Mean nearest-neighbour distance of CrCoS2Br2 (single layer) as a function of biaxial strain in its plane

This section describes a search for the biaxial strain in its plane that brings the mean nearest-neighbour distance of CrCoS2Br2 (single layer) to 2.3550 Å, within a tolerance of 0.0010 Å. All runs used PET-OMat-S in UPET. Only the settings -1.6, -0.8, 0, +0.8 and +1.6 % are accessible in these calculations.

A first run at 0 % gives 2.3609 Å. At this point the value is too high. It is known that stretching a crystal usually moves its atoms apart. Following this, we chose −1.6 %, which gives 2.3483 Å. A straight line through the last two runs reaches the target at about −0.75 %. The nearest available setting is −0.8 %, which gives 2.3545 Å. That result lies within the tolerance, so the search stops after three runs.